The task was to identify, among 10 films with (010) faces, a crystal with an electron affinity of 4.256 eV ± 0.060 eV. I calculated candidates one by one using PBEsol in Quantum ESPRESSO. From earlier calculations I already have the band gap for every candidate, as shown in the following table.

| candidate | crystal structure | film | band gap (eV) |
|---|---|---|---|
| NaLiH4N2(010) | Fdd2 | 10.5 Å | 2.32 |
| In3SbP2(010) | Imm2 | 12.9 Å | 0.45 |
| Li2TiO3(010) | C2/c | 8.6 Å | 2.19 |
| MgGeN2(010) | Pna2_1 | 9.9 Å | 2.17 |
| Mg4CdO5(010) | Immm | 4.4 Å | 2.21 |
| Al2GaAsP2(010) | – | 12 Å, As at the surface | 1.00 |
| AlIn5As6(010) | Cm | 19.2 Å | 0.52 |
| MgZn3O4(010) | Cm | 4.9 Å | 1.90 |
| Si3Ge(010) | Imm2 | 6.4 Å, H-capped | 1.01 |
| Si3GeF(010) | – | 13 Å, H-capped, F at the surface | 0.37 |

Earlier results for films with (010) faces link the two properties: a larger band gap mostly means a smaller electron affinity. I pick the candidate accordingly.

My first calculation was for AlIn5As6(010). It gave 4.391 eV.

The result is above the target. Next came Si3Ge(010), with a larger band gap of 1.01 eV, which gave 3.616 eV.

Since the value falls short of the target, I took Al2GaAsP2(010), whose band gap is smaller at 1.00 eV. The result was 4.280 eV.

With this result inside the tolerance, I have found the crystal, after three runs.